The search described below seeks the share of S replaced by Te at which SrS (rock salt) has a shear modulus of 26.1 GPa, within 0.6 GPa, with every run done with PBEsol in VASP. Runs are available at 0, 25, 50, 75 and 100 % and at no other settings, which means the setting in question can only be one of these.

A first calculation at 25 % yields 29.9 GPa.

Since the value is too high and one run cannot indicate the direction, a second calculation is carried out at 75 %, with a result of 23.8 GPa.

A linear estimate from the last two results places the target near 56 %. The closest setting available is 50 %, where the value is 26.5 GPa.

Since the value is within the tolerance, the search ends at this run, having used three runs in total.